# The pressure of Nb (fcc) and the volume per atom needed to reach a given value

The question for Nb (fcc) is this: at which volume per atom does its pressure come to 13.9 GPa, within 1.0 GPa? Calculations with BLYP in VASP will tell us. We should keep in mind that runs are possible only at 17.942, 18.721, 19.502, 20.282, 21.062 and 21.842 Å³.

We begin at 20.282 Å³, where the calculation yields -5.7 GPa.

So far the result is too low. Physics tells us that a smaller volume means a higher pressure, and following that hint we move to 17.942 Å³, where the value comes out at 14.3 GPa.

The result therefore lies close enough to the target of 13.9 GPa, and we stop after two runs.

By interpolation between the runs, we can place the exact value of 13.9 GPa at roughly 17.989 Å³.